## Searching crystals that contain gallium for a given band gap

Let's find a crystal among 10 crystals that contain gallium whose band gap is 1.175 eV, within 0.050 eV. We run the unnamed code with r2SCAN+rVV10 on one candidate at a time.

Here is the mean atomic mass of each candidate, known before the search starts.

| candidate | structure | mean atomic mass (u) |
|---|---|---|
| GaIn6P7 | R3 | 69.7 |
| MnGa4 | Im-3m | 66.8 |
| GaSb | rock salt | 95.7 |
| La2ScGaO6 | C2/m | 48.8 |
| GaN | rock salt | 41.9 |
| ScGa3C3 | P6_3/mmc | 41.5 |
| GaIn6As7 | R3 | 91.6 |
| GaP | rock salt | 50.3 |
| GaAs | rock salt | 72.3 |
| GaBi | rock salt | 139.4 |

To choose the next candidate, we lean on earlier results for crystals that contain gallium, which show that those with a higher mean atomic mass mostly have a smaller band gap.

Starting with GaBi, the band gap is 0.000 eV.

This is below the target. The next crystal is GaSb, whose mean atomic mass of 95.7 u is lower. It gives 0.000 eV.

With the value below the target, GaIn6P7 is tried next for its lower mean atomic mass of 69.7 u. The result is 1.200 eV.

That matches the target of 1.175 eV, and we can stop after three runs.